### Dependence of the volume per atom of Ga (I-43d) on strain along [111] under uniaxial stress

Question: at which strain along [111] under uniaxial stress does the volume per atom of Ga (I-43d) reach 17.904 Å³, within 0.004 Å³? The answer is obtained from PBEsol calculations in GPAW. Calculations are available only at -1.6, -0.8, 0, +0.8 and +1.6 %.

At 0 %, the calculation yields 17.835 Å³. It is known that stretching a crystal usually gives it more volume. As the value so far is too low, the search continued with +0.8 %. The result was 17.856 Å³. Right direction, insufficient step. Continuing to +1.6 % gives 17.906 Å³. This satisfies the tolerance for the target value 17.904 Å³, and the search ends after three runs. An interpolated estimate of the setting for exactly 17.904 Å³ is +1.568 %.

Below, each run described above appears in the order it was made.

| strain (%) | volume per atom (Å³) |
|---|---|
| 0 | 17.835 |
| 0.8 | 17.856 |
| 1.6 | 17.906 |